### Searching crystals that contain phosphorus for a given electronic permittivity

To find which of 13 crystals that contain phosphorus reaches an electronic permittivity of 2.17 (within 0.30), I ran PBE in VASP on one candidate after another. Here is the minimum direct gap for each candidate, taken from earlier calculations:

| candidate | structure | minimum direct gap (eV) |
|---|---|---|
| Li3P | P6/mmm | 1.6 |
| AlBSbP | R3m | 1.4 |
| Al3Ga2InP6 | P31m | 1.6 |
| Al2AsP | Pm | 1.4 |
| BaNa2MgP2O8 | P-3 | 5.3 |
| B6P | R-3m | 2.5 |
| BaNa2MgPNO8 | P3 | 4.5 |
| AlPO4 | I-4 | 5.7 |
| Al5GaP6 | P3m1 | 2.1 |
| AlInP2 | P-4m2 | 1.6 |
| Al7As5P2 | R3m | 2.0 |
| BaSnP2O8 | C2/m | 3.8 |
| Al3GaAs2P2 | Pmm2 | 1.5 |

For crystals that contain phosphorus, earlier results show that those with a larger minimum direct gap mostly have a lower electronic permittivity, so I used that to guide the choice.

For BaNa2MgP2O8, my first candidate, the electronic permittivity is 2.79. With the value too high, the next candidate is AlPO4, with a larger minimum direct gap (5.7 eV). It yields 2.13. So this crystal is the answer, after two runs.